## Finding the biaxial strain in the (0001) plane that gives WMoSe4 (P-6m2) a chosen band gap

The biaxial strain in the (0001) plane is varied until the band gap of WMoSe4 (P-6m2), calculated with TASK in GPAW 26.7.0, lies within 0.010 eV of 0.910 eV. All structures had first been relaxed, using PBE+D3(BJ). Calculations are available only at -1.6, -0.8, 0, +0.8 and +1.6 %.

The search starts at -0.8 %, which gives 1.118 eV.

Too high, but a single run gives no direction. A second run at 0 % gives 1.093 eV.

Continuing in the same direction, a run at +1.6 % gives 0.916 eV.

That is close enough to 0.910 eV. The search needed three runs in all.